At which biaxial strain in the (0001) plane does the minimum direct gap of GaS (P6_3/mmc) come to 2.7 eV, within 0.1 eV? This is determined below with r2SCAN+rVV10 in VASP 6.6.1. Prior to these calculations, the structures were relaxed with PBE+D3(BJ). The settings considered here are restricted to -2.25, -1.5, -0.75 and 0 %.

At 0 %, a value of 2.1 eV is obtained.

The first calculation used the setting at one end of the range and gave a value below the target. The search was accordingly restricted to the remaining side, where -1.5 % yielded 2.5 eV.

From a straight line through the two most recent results, the target is expected at about -2.25 %. The run is made at -2.25 %, the nearest available setting, and gives 2.7 eV.

The result is therefore sufficiently close to the target of 2.7 eV, and no further runs were needed.